We sought the biaxial strain in the (110) plane at which the volume per atom of CdZnS2 (P-4m2) reaches 22.82 Å³, within 0.02 Å³, using PBE calculations in VASP. Runs can be carried out only at -1, -0.5, 0, +0.5 and +1 %, with no intermediate settings.

The first run, at -0.5 %, gives 22.90 Å³. So far the value is too high. It is known that stretching a crystal usually gives it more volume, and the search therefore continues with -1 %, for which we obtain 22.81 Å³.

The value is within the tolerance, which ends the search. Interpolated between the runs, the setting giving precisely 22.82 Å³ lies at about -0.944 %.